Goal of this workflow: among 12 nitrogen-doped crystals, find one whose maximum gap near the Fermi level is within 0.080 eV of 1.086 eV. The candidates are calculated one at a time in the unnamed code at the PBE level.

Each candidate's change in volume per atom is known from previous calculations and is listed below.

| candidate | crystal structure | defect | change in volume (%) |
|---|---|---|---|
| InGaZnO4 | R3m | N-doped, cell of 28 atoms | 0.39 |
| ZnCd3SeS3 | Pmm2 | N-doped, cell of 32 atoms | -2.97 |
| Sr2ZrHfO6 | I4/m | N-doped, cell of 30 atoms | 0.64 |
| Mg3AlGaO6 | R3m | N-doped, cell of 44 atoms | 0.43 |
| TiO2 | P3_121 | N-doped, cell of 27 atoms | 0.90 |
| HfO2 | P4_2/mnm | N-doped, cell of 24 atoms | 0.82 |
| Mg4ZnO5 | R-3m | N-doped, cell of 40 atoms | 0.36 |
| Ba2ZnMoO6 | Fm-3m | N-doped, cell of 40 atoms | 0.43 |
| HfSi5C6 | Pm | N-doped, cell of 24 atoms | -0.81 |
| ZrTi3O8 | C222 | N-doped, cell of 36 atoms | 0.41 |
| Ta2O5 | Cmmm | N-doped, +1.5% biaxial strain in the (001) plane, cell of 28 atoms | 0.18 |
| TiSiC2 | R3m | N-doped, cell of 48 atoms | -0.34 |

Among nitrogen-doped crystals, a larger change in volume per atom has mostly gone with a larger maximum gap near the Fermi level in earlier results, and the search uses this to choose candidates. To begin, we calculate N-doped Mg4ZnO5 and obtain 2.507 eV. That is too high, so we move to a crystal with a smaller change in volume per atom: N-doped HfSi5C6, at -0.81 %. It gives 0.991 eV. Drawing a straight line through the two latest results, we expect the target near a change in volume per atom of -0.74 %. The closest remaining candidate is N-doped TiSiC2 (-0.34 %), which gives 0.387 eV. The result for N-doped TiSiC2 moved away from the target, against the rule of thumb, so change in volume per atom is clearly not the only thing that matters. We need to go up, so we try N-doped Ta2O5, whose change in volume per atom of 0.18 % is larger. The calculation gives 1.070 eV. Since the value is within the tolerance, this is the crystal the search was meant to find.